Determination of the strain along [010] under uniaxial stress at which Mg2PbTe2Se (Imm2) attains a prescribed volume per atom

The aim is to identify the strain along [010] under uniaxial stress for which the volume per atom of Mg2PbTe2Se (Imm2) equals 35.176 Å³ to within 0.008 Å³. This is addressed by calculations with VASP at the SCAN level. The set of settings for which runs are possible is limited to -1, 0, +1 and +2 %.

The first calculation, at 0 %, gives 35.083 Å³. The last value was found to be too low. This points to the side of +2 %, because stretching a crystal usually gives it more volume, and a value of 35.172 Å³ was obtained with that setting. This result meets the target within the tolerance. The search was accordingly concluded, two runs having been made in all.